At which biaxial strain in the (0001) plane does the mean nearest-neighbour distance of Lu (hcp) reach 3.353 Å, within 0.001 Å? We answer this with optB88-vdW calculations in CP2K 2026.2. We can run the calculations only at 0, +1, +2 and +3 %.

Our first run uses 0 % and returns 3.349 Å. With the value too low, we turn to +2 %, because stretching a crystal usually moves its atoms apart. This run gives 3.354 Å. That is close enough to the target of 3.353 Å, and the search ends. Exactly 3.353 Å would come at about +1.60 %, by interpolation between the runs.